Which of 13 antimony-doped crystals has a substitution energy of 3.725 eV, within 0.200 eV? The substitution energy is calculated for one candidate at a time with r2SCAN+D3(BJ) in the unnamed plane-wave code. The changes in volume per atom of the candidates come from earlier calculations. They are as follows.

| candidate | crystal structure | defect | change in volume (%) |
|---|---|---|---|
| HfTe2 | CdI2 type | Sb-doped, cell of 27 atoms | -1.452 |
| GaS | R-3m | Sb-doped, cell of 52 atoms | 1.254 |
| NbWSe4 | P-6m2 | Sb-doped, cell of 24 atoms | 4.599 |
| Zr2Hf3Se10 | P-3m1 | Sb-doped, cell of 45 atoms | -0.261 |
| Ga2TeS2 | I4_1md | Sb-doped, cell of 40 atoms | -0.047 |
| SiGeSn2O8 | Imm2 | Sb-doped, cell of 48 atoms | 1.064 |
| MgRhF6 | R-3 | Sb-doped, cell of 32 atoms | 1.052 |
| Bi2S2O | Cmme | Sb-doped, cell of 30 atoms | 2.802 |
| PtTeS | P-3m1 | Sb-doped, cell of 24 atoms | -0.624 |
| MoSeS | P-6m2 | Sb-doped, cell of 24 atoms | 3.950 |
| HfSn3SeS7 | R3m | Sb-doped, cell of 48 atoms | 0.114 |
| Bi2Te2S | R-3m | Sb-doped, cell of 35 atoms | -0.425 |
| Zn2PN3 | Cmc2_1 | Sb-doped, cell of 36 atoms | 6.688 |

For antimony-doped crystals, the change in volume per atom and the substitution energy mostly rise together. Earlier results show this. The choice of the next candidate follows it. First candidate: Sb-doped Bi2Te2S, with a substitution energy of 0.382 eV. The result is below the target. The next candidate should have a larger change in volume per atom. Sb-doped Bi2S2O, at 2.802 %, gives 2.283 eV. Linear estimate from the last two results: change in volume per atom of about 5.250 %. Nearest remaining candidate: Sb-doped NbWSe4, at 4.599 %. Result: 3.655 eV. This crystal is the one sought. The search ends.